How the pressure controls the band gap of Y3CF5 (P-62m)

For Y3CF5 (P-62m), the band gap depends on the pressure. The aim is a band gap of 0.81 eV, within 0.02 eV. We calculate it with PBEsol in SIESTA. Runs are possible at 0, 2, 4 and 6 GPa, and at no other setting.

The first run, at 6 GPa, gives 0.71 eV.

The value from the first run is too low. That run used the outermost setting, so nothing lies further in that direction. We therefore turn to 2 GPa, and obtain 0.94 eV.

A linear estimate from the last two results points to about 4.3 GPa. We take the closest setting, 4 GPa, and obtain 0.82 eV.

That value falls within the tolerance, and the search stops here.